Searching crystals that contain nickel for a given density

Among 9 crystals that contain nickel, the goal is a density of 7.6 g/cm³, within 0.2 g/cm³. Candidates are calculated individually with revPBE using Quantum ESPRESSO.

Each candidate's mean atomic mass is known beforehand and shown below.

```
candidate	mean atomic mass (u)
NiAs (NiAs type)	66.81
CoNi2Si6 (I4/mmm)	38.31
AlNi (CsCl type)	42.84
NiBi (NiAs type)	133.84
Ni3Pt (Cu3Au type)	92.79
GaNi (CsCl type)	64.21
NiSi2 (fluorite)	38.29
NiS (NiAs type)	45.38
NiRu2 (fluorite)	86.94
```

For crystals that contain nickel, earlier results show that those with a higher mean atomic mass mostly have a higher density. That helps decide which candidate to try next.

First up is CoNi2Si6, and its density is 4.8 g/cm³.

This is too low. Going to a higher mean atomic mass leads to NiAs, at 66.81 u, which gives 7.5 g/cm³.

That is within tolerance, so this crystal is the answer to the search.